I want to know at what biaxial strain in the (001) plane the strain normal to the plane of Ga2SbAs (Pmm2) comes to 0.998 %, within 0.200 %, and I determine this from PBE calculations run in GPAW 26.7.0. Runs are available only at -2, -1, +1 and +2 %.

A first calculation at +2 % yields -1.806 %.

The value so far is too low. Since a crystal that is stretched in a plane usually gets thinner across it, I moved to -1 %, which gave 0.868 %.

That is within tolerance, so I stopped there.